Finding the pressure that gives H4C9N2O (C2/m) a target lattice parameter b

The task was to determine at which pressure H4C9N2O (C2/m) has a lattice parameter b of 15.621 Å to within 0.020 Å. I answered it with rVV10 runs in the unnamed code. Only the settings 0, 2, 4 and 6 GPa are open to me for calculations.

I started at 2 GPa and obtained 15.758 Å. At this point the result is too high. I know that pressure usually shortens the lattice parameters, so the next setting to try is 4 GPa. It gave 15.634 Å. The result lies within the tolerance of the target, so no further runs are needed.